### Finding the pressure that gives TaVS5 (Pm) the wanted volume per atom

Calculations with GPAW 26.7.0 at the PBEsol level are employed to determine the pressure at which the volume per atom of TaVS5 (Pm) equals 17.45 Å³ within 0.20 Å³. Calculations are available only at 0, 3, 6, 9 and 12 GPa, so the answer has to be drawn from these settings.

The search begins at 12 GPa, where the result is 15.38 Å³. The result so far was too low, and since pressure lowers the volume per atom, the next run used 6 GPa, which gave 17.48 Å³. Since this meets the target of 17.45 Å³ within the tolerance, the search ended here, having required two runs in all.